The question considered here is at which pressure the minimum direct gap of CuAgCl2 (P3m1) reaches 0.26 eV, to within 0.02 eV. It is answered by calculations with PBEsol+SOC in GPAW 26.7.0. These calculations start from structures that had been relaxed with PBE. Only the settings 0, 2, 4 and 6 GPa are accessible to calculation.

At 0 GPa, the starting point, the result is 0.17 eV. The search began at a setting at the edge of the range, where the value proved too low. This leaves settings on a single side, of which 4 GPa comes next. Its result is 0.32 eV. A straight line through the last two runs reaches the target at about 2.4 GPa. The nearest available setting is 2 GPa, which gives 0.22 eV. The target of 0.26 eV lies between the results for the neighbouring settings 2 GPa and 4 GPa, but neither result is within the tolerance. The closer of the two is 2 GPa, with 0.22 eV. A straight line between the two results reaches the target at about 2.8 GPa.